## WSi2 (I4/mmm): adjusting pressure to reach a chosen lattice parameter a

Using PBEsol in Quantum ESPRESSO, we look for the pressure at which the lattice parameter a of WSi2 (I4/mmm) comes to 3.1826 Å, with a tolerance of 0.0010 Å. Only the settings 0, 2, 4 and 6 GPa are open to us for calculations.

The search starts at 0 GPa, where the result is 3.2018 Å. So far the result is too high. We know that pressure usually shortens the lattice parameters. This points to 4 GPa, which yields 3.1829 Å. This lies within the tolerance of the target, so the search ends after two runs.